Goal: among 12 crystals that contain lithium, one with a shear modulus of 23.93 GPa, within 2.00 GPa. The shear modulus is calculated per candidate with SevenNet-0 in SevenNet. The following table gives the formation energy of the candidates, taken from earlier calculations.

```
candidate       structure  formation energy (eV/atom)
LiScBi2O7              C2                       -1.53
LiCuSi              P-62m                       -0.14
Li2IrOsO6             R-3                       -1.27
Li4Ag4SO3            Imm2                       -0.90
NaLiZn3Te4          P-43m                       -0.58
Li2Fe2AsP            P4mm                       -0.58
LiGa2AgO4            P3m1                       -1.42
LiCuAgSe2            C2/m                       -0.26
Li2Al2SiGe3O12         P1                       -2.29
Na6Li2HfO6             P1                       -1.88
Li3AlGa2SO5            P1                       -1.95
Li3AsO4            I4/mmm                       -1.72
```

For crystals that contain lithium, earlier results link a higher formation energy to a lower shear modulus in most cases. The choice of candidates follows this rule.

For Li4Ag4SO3, the first candidate, the calculation gives 10.41 GPa. Since the value is below the target, the next choice is LiGa2AgO4, whose formation energy is lower at -1.42 eV/atom. The result is 23.06 GPa. With this result the target of 23.93 GPa is met, and the search among the crystals is complete.